The aim was to find which of 9 crystals that contain oxygen had a band gap of 11.83 eV, within 0.40 eV. The band gap was calculated for one candidate at a time with DD-r2SCANH in VASP. All crystal structures came from an earlier relaxation with r2SCAN+rVV10. Each candidate's mean atomic mass was known beforehand, as listed here.

| candidate | structure | mean atomic mass (u) |
|---|---|---|
| CO2 | Cmce | 15 |
| SnO | Pmn2_1 | 67 |
| AgCNO | Cm | 37 |
| Si3SnO6 | R-3 | 30 |
| GePb5O8 | P-1 | 88 |
| CO2 | Pbcn | 15 |
| ZnSn3O4 | Amm2 | 61 |
| MgSn3O4 | Amm2 | 56 |
| NaCNO | Cm | 16 |

The choice of the next candidate was guided by earlier results for crystals that contain oxygen: in these, a higher mean atomic mass was mostly found together with a smaller band gap. The first calculation, for NaCNO, gave a band gap of 8.76 eV. This was too low, so a crystal with a lower mean atomic mass came next: CO2 (Cmce), with a mean atomic mass of 15 u. It gave 11.82 eV. This crystal met the target of 11.83 eV and was therefore the one sought.